Calculations with PBE in VASP are used to identify which of 14 crystals of space group Pm that contain arsenic reaches a density of 3.26 g/cm³, within 0.10 g/cm³, by taking the candidates one at a time. The mean atomic mass is already known for every candidate, and the table below lists it.

```
candidate      mean atomic mass (u)
Al10SbAsP8                       36
Al3In3SbAs2P3                    66
Al4AsP3                          34
GaIn3SbAs3                       95
In8As3N5                         76
Sb2As2Te5Se                     111
AlCoAgAs                         67
Ga2In2Sb3As                     101
KLaAl2As2                        64
V3In3As8                         78
Ga3In3SbAs2P3                    77
Al3GaSb2AsP                      63
In3BAs4                          82
AlGa5As5P                        65
```

In earlier results for crystals of space group Pm that contain arsenic, a higher mean atomic mass has mostly been accompanied by a higher density. We use this trend to decide which of the candidates to examine. For the first candidate, V3In3As8, the density is found to be 5.25 g/cm³. Being above the target, the result points toward a lower mean atomic mass, so we calculate Al10SbAsP8 (36 u) and find 2.70 g/cm³. That result is too low, so a crystal with a higher mean atomic mass comes next: KLaAl2As2, whose mean atomic mass is 64 u. It gives 3.30 g/cm³. This is within the tolerance around the target of 3.26 g/cm³, so the crystal sought has been found.